**Identification of a crystal with a specified volume per atom among crystals that contain yttrium**

The task was to find which of 12 crystals that contain yttrium has a volume per atom of 27.2 Å³, within 0.6 Å³. The volume per atom was calculated for one candidate at a time with r2SCAN in the unnamed plane-wave code.

The table below gives the known mean atomic mass for every candidate.

| candidate | mean atomic mass (u) |
|---|---|
| KYSe2 (P4/mmm) | 71.49 |
| YIn3N4 (P3m1) | 61.17 |
| YSi (rock salt) | 58.50 |
| Y2Sn (P6_3/mmc) | 98.84 |
| YRh2 (cubic Laves) | 98.24 |
| YGa3N4 (P3m1) | 44.26 |
| LuYN2 (P4/mmm) | 72.97 |
| Y2AsN (R-3m) | 66.69 |
| YAu (Cmcm) | 142.94 |
| Y3Ge (Cu3Au type) | 84.84 |
| YAl3N4 (Imm2) | 28.23 |
| Y2AlN3 (I4/mmm) | 41.14 |

The choice was guided by earlier results for crystals that contain yttrium, among which a higher mean atomic mass mostly went with a larger volume per atom.

A first calculation for YIn3N4 returned 16.2 Å³. With the result too low, the search moved to a higher mean atomic mass: Y2Sn (98.84 u), which gave 27.6 Å³. The requirement was met, and no further crystals were examined.